We want to find the biaxial strain in the (0001) plane at which the band gap of HfSeS (P3m1) reaches 0.15 eV, within 0.03 eV. We answer this with calculations using PBE+D3(BJ) in GPAW. Only the following settings are possible for the runs: -3.6, -2.4, -1.2 and 0 %.

We start at -3.6 %. The result is 0.00 eV. The search started at one end of the range, and the result was too low. That leaves only the settings on one side. I chose -2.4 % for the next run. The result was 0.15 eV. So the target of 0.15 eV is met within the tolerance. It took two runs.